# On the biaxial strain in the (0001) plane required for a given maximum zone-centre phonon frequency without LO shift of Cd2TeSe (R3m)

I searched for the biaxial strain in the (0001) plane that gives Cd2TeSe (R3m) a maximum zone-centre phonon frequency without LO shift of 185 cm⁻¹, accepting a deviation of 1 cm⁻¹. All runs used revPBE+D3(BJ) with CP2K. The available settings are limited to -2, -1, 0, +1 and +2 %, so the answer has to be taken from among these.

At 0 %, the calculation gives 182 cm⁻¹. Because the result is too low and the trend is not yet known, I ran a second calculation at +2 %. The result was 178 cm⁻¹. The direction was wrong, so I tried -1 % on the other side instead, which gave 185 cm⁻¹. That is close enough to the target of 185 cm⁻¹, and the search concludes after three runs.